Which of 9 crystals of three elements had a volume per atom of 20.8 Å³, to within 0.6 Å³, was determined by calculating one candidate at a time with rev-vdW-DF2 in VASP. Each candidate was listed with its mean atomic mass, which was known beforehand.

| candidate | structure | mean atomic mass (u) |
|---|---|---|
| BaGeH4 | P4/nmm | 36 |
| BaSn3O4 | Cm | 70 |
| CrReO6 | P2_1/m | 42 |
| W2Se3S | P3m1 | 106 |
| PdSb2S6 | C2/m | 60 |
| CrGeTe3 | R-3 | 101 |
| B6P5N | P-62m | 19 |
| Si7PbC4 | P3m1 | 38 |
| SbTeCl | P6_3mc | 95 |

For crystals of three elements, earlier results showed that the volume per atom was mostly larger where the mean atomic mass was higher. The search made use of this.

First, SbTeCl was calculated, giving 31.2 Å³. The value lay above the target. CrReO6, with a lower mean atomic mass of 42 u, was calculated next and gave 11.8 Å³. A linear estimate from the last two results placed the target near a mean atomic mass of 67 u. The closest remaining candidate was BaSn3O4, at 70 u, which gave 18.5 Å³. After three runs, the search was closed with no crystal found. The guiding rule and the earlier results placed the mean atomic mass of the wanted crystal between 70 u and 95 u. No candidate left to try lay in this interval. The nearest value obtained was 18.5 Å³, for BaSn3O4.